Calculations with PBEsol in VASP are used to find the strain along a shortest lattice vector under uniaxial stress at which GeSnO4 (single layer) attains an electron affinity of 5.59 eV, to within 0.01 eV. Runs can be carried out at -1.6, -0.8, 0, +0.8 and +1.6 %, and at no other setting.

Starting at 0 %, the calculation returns 5.53 eV. To learn which way to move from a value below the target, a second calculation is carried out at -0.8 %. It gives 5.50 eV. A straight line through the last two runs reaches the target at about +1.60 %. The nearest available setting is +1.6 %, which gives 5.59 eV. This value lies within the tolerance of the target, so the search stops here.

The runs described above are listed below in the order in which they were performed.

```json
[
  {"strain (%)": 0, "electron affinity (eV)": 5.53},
  {"strain (%)": -0.8, "electron affinity (eV)": 5.50},
  {"strain (%)": 1.6, "electron affinity (eV)": 5.59}
]
```